At which biaxial strain in the (010) plane does the effective hole mass of LaLuTaNbO8 (P2) reach 1.944 mₑ, within 0.004 mₑ? Calculations with r2SCAN in VASP 6.6.1 answer this question. Calculations can only be run at -2, -1, 0, +1 and +2 %.

A first run at 0 % results in 1.996 mₑ.

Since the value is too high and the direction is not yet known, a second run follows at +1 %, giving 1.957 mₑ.

Right direction, not far enough. Going further, to +2 %, gives 1.946 mₑ.

That is close enough to 1.944 mₑ, so the search stops after three runs.

All runs described above are listed below in the order in which they were made.

```
strain (%)  hole mass (mₑ)
0                    1.996
1                    1.957
2                    1.946
```